Tuning the mean nearest-neighbour distance of ZrC (rock salt) by varying the share of Zr replaced by Hf

This search looked for the share of Zr replaced by Hf that gave ZrC (rock salt) a mean nearest-neighbour distance of 2.327 Å, within 0.001 Å. The mean nearest-neighbour distance was calculated with PBEsol, using VASP 6.6.1. Calculations could be done only for the settings 0, 25, 50 and 75 %, and no values between or beyond these were available.

I started at 50 %, which gave 2.319 Å. The value was below the target. Since one run could not show the direction, a second run was made at 75 %, which gave 2.311 Å. From a straight line through the two most recent runs, the target lay at about 25 %. The next run was made at 25 %, the nearest available setting, and gave 2.327 Å. This result was close enough to the target of 2.327 Å, and the search was stopped after three runs.